Using PBEsol in VASP, we searched for the biaxial strain in the (001) plane at which the density of RbNbO3 (Amm2) came to 5.43 g/cm³, within 0.01 g/cm³. Runs were possible only at the settings -1, 0, +1 and +2 %, so the calculations were limited to these values.

At 0 %, the first calculation gave 5.59 g/cm³. At this point the value was too high. From physics, stretching a crystal usually lowers its density. Following this, +2 % was run next and gave 5.43 g/cm³. This was within the tolerance of the target, so the search ended.